The question for HfFeSe (half-Heusler) is which strain along [111] under uniaxial stress puts its density at 10.65 g/cm³, allowing 0.01 g/cm³ either way. We find out with PBE calculations in CP2K. Only the settings -1.2, 0, +1.2 and +2.4 % were available for the calculations.

Our first run is at 0 %, and it comes out at 10.62 g/cm³. The value so far is too low. Since stretching a crystal usually lowers its density, the next setting should lie on the side that corrects this, so we try -1.2 %, which gives 10.67 g/cm³. The search ends without a match. The target of 10.65 g/cm³ falls between the results for the neighbouring settings -1.2 % and 0 %, but both miss it by more than the tolerance. Of the two, -1.2 % comes closest with 10.67 g/cm³, and a straight line between them meets the target at about -0.7 %.